Using PBEsol in the unnamed code, we look for the pressure at which the minimum direct gap of NaRhS2O8 (C2/m) comes to 1.45 eV, with a tolerance of 0.03 eV. The calculations are possible at -2, -1, 0, 3, 7, 15 and 30 GPa and at no other setting.

The first run, at 30 GPa, gives 1.81 eV. I start at one end of the range, and the result is too high. This leaves settings on one side only. With 15 GPa, the value becomes 1.63 eV. We fit a straight line to the last two runs and find the target at roughly 0.0 GPa. Running at 0 GPa, the nearest available setting, gives 1.36 eV. With the target enclosed by the runs at 0 GPa and 15 GPa, we move to 7 GPa between them and find 1.51 eV. A straight line through the last two runs reaches the target at about 4.2 GPa. The nearest available setting is 3 GPa, which gives 1.43 eV. The result falls within the tolerance, so no further run is needed.